At which share of P replaced by Bi does the gap between filled and empty levels of Al2GaInP4 (P-4m2) come to 0.94 eV within 0.04 eV? This was determined from a series of PBE calculations performed with VASP. Runs are available at 0, 6.25, 12.5 and 25 % and at no other settings.

Starting at 0 %, we obtain 1.61 eV.

Since the first run was made at an extreme setting and the value obtained was too high, the remaining settings all lie on one side. Of these, 6.25 % is the next, and it gives 1.05 eV.

The previous step fell short of the target while moving the right way. The next setting, 12.5 %, gives 0.95 eV.

This meets the target within the tolerance, and the search is therefore complete.